**Choice of biaxial strain in the (001) plane for a required density of states near the Fermi level in Mg2Ge2Te3Se3 (Cm)**

This memo tracks a search on Mg2Ge2Te3Se3 (Cm). The biaxial strain in the (001) plane is varied until the density of states near the Fermi level is 0.176 states/eV per atom within 0.003 states/eV per atom. All runs use rev-vdW-DF2 in VASP 6.6.1. The calculations cover -2, -1, 0, +1 and +2 %. No other settings are available.

First run, at −1 %: 0.168 states/eV per atom. The result falls short. A second setting is needed to see the slope. At −2 % we get 0.176 states/eV per atom. This falls within the tolerance, and the search is done.